Picking a crystal by its density: a look at crystals that contain titanium

Which of 8 crystals that contain titanium has a density of 7.38 g/cm³, within 0.20 g/cm³? To find out, we calculate the density with PBEsol in VASP 6.6.1, one candidate at a time.

Each candidate's mean atomic mass is known in advance, as the table shows:

```
candidate           mean atomic mass (u)
Ti2NbPbO6 (P4/mmm)                  49.2
TiGe3 (I4/mmm)                      66.4
Ti2RuMo (P4/mmm)                    73.2
HfTiCN (I-4m2)                      63.1
Ti2MoSnS8 (C2/m)                    47.2
Ti3Zn2O8 (R-3m)                     31.0
Sc3Ti2N3O4 (Immm)                   28.1
Ti4FeRe3 (Im-3m)                   100.7
```

Past results for crystals that contain titanium point the way, since a higher mean atomic mass in these crystals has mostly come with a higher density.

Our first calculation, for Sc3Ti2N3O4, gives 4.20 g/cm³. Since the value falls short, we look for a higher mean atomic mass and choose Ti2NbPbO6, with 49.2 u. Its result is 7.14 g/cm³. That is too low, so the next pick has a higher mean atomic mass: HfTiCN, at 63.1 u. It gives 9.69 g/cm³. Here the search runs out of options. The results and the rule behind the search agree that the mean atomic mass should lie between 49.2 u and 63.1 u, and no candidate we have not yet tried comes within those bounds. For comparison, Ti2NbPbO6 got closest, at 7.14 g/cm³.